At which biaxial strain in the (001) plane does the mean nearest-neighbour distance of Nb4W3Mo (Pm) reach 2.6898 Å, within 0.0080 Å? We answer this with r2SCAN calculations in VASP. The available runs cover -4.5, -3, -1.5 and 0 % and no other settings.

At 0 %, the first calculation yields 2.7631 Å. The current result is too high, and stretching a crystal usually moves its atoms apart. The next run therefore uses -3 % and yields 2.7133 Å.

From a linear estimate on the last two points, the target lies at about -4.4 %. The run at the nearest setting, -4.5 %, gives 2.6726 Å. The search ends without a match. -4.5 % and -3 % are adjacent settings whose results enclose the target of 2.6898 Å, but neither lies within the tolerance. The best result comes from -4.5 %, which gives 2.6726 Å. Interpolating linearly, the target corresponds to about -3.9 %.

The table below lists all runs described above in the order in which they were made.

| strain (%) | mean nearest-neighbour distance (Å) |
|---|---|
| 0 | 2.7631 |
| -3 | 2.7133 |
| -4.5 | 2.6726 |